We determine the share of Y replaced by Ga at which the density of Y2O3 (R-3c) reaches 5.003 g/cm³ to within 0.060 g/cm³, using SevenNet-0 calculations performed with SevenNet. Runs could be performed exclusively at 0, 25, 50, 75 and 100 %, and no intermediate settings were considered.

The first run, at 75 %, gives 5.891 g/cm³. The first value is above the target, and a single point cannot show the trend. A run at 50 % therefore follows, giving 5.852 g/cm³. The result approached the target without attaining it, and the next setting, 25 %, lies further on. It returns 5.295 g/cm³. The direction was right but the step too small. A run at 0 %, further along, gives 5.015 g/cm³. The result agrees with the target of 5.003 g/cm³ within the tolerance, which concludes the search.